# The biaxial strain in the (0001) plane required for a chosen volume per atom in TaW3Se8 (P-6m2)

Find the biaxial strain in the (0001) plane for which the volume per atom of TaW3Se8 (P-6m2) is 20.6 Å³, to within 0.1 Å³. The volume per atom comes from r2SCAN+rVV10 calculations in VASP. The available settings are -1.6, -0.8, 0, +0.8 and +1.6 %. There are no runs at any other setting.

The first run is at 0 % and gives 21.1 Å³.

We know that stretching a crystal usually gives it more volume. With the current value too high, that points to −1.6 %, and the run there gives 20.6 Å³.

That meets the target of 20.6 Å³ within the tolerance, which ends the search.